For a set of 12 crystals of space group C2/m, a candidate with a minimum direct gap of 5.7 eV, within 0.1 eV, was sought. The calculations were performed with Quantum ESPRESSO and PBEsol, one candidate at a time. Below, the mean nearest-neighbour distance known from earlier calculations is tabulated for each of the candidates.

| candidate | mean nearest-neighbour distance (Å) |
|---|---|
| ZrSi2GeO8 | 1.83 |
| Y2Si2O7 | 1.75 |
| Sc2Ti2Se7 | 2.46 |
| Hf3SiO8 | 1.91 |
| Y2SiGeO7 | 1.79 |
| ScTaO4 | 1.93 |
| YSc2AlN4 | 2.19 |
| Sn2OF5 | 2.01 |
| MgV2O6 | 1.74 |
| Al2Ga2GeO8 | 1.84 |
| Li2MgGeO4 | 1.96 |
| Mg2P2O7 | 1.63 |

Among crystals of space group C2/m, a larger mean nearest-neighbour distance has been found in earlier results to go mostly with a smaller minimum direct gap, and the selection was guided accordingly.

The search was started with MgV2O6, giving 2.7 eV. A crystal with a smaller mean nearest-neighbour distance was required, since the result was too low. For Mg2P2O7, with 1.63 Å, the calculation yielded 5.6 eV. This crystal is therefore the one that was sought, and the search was ended.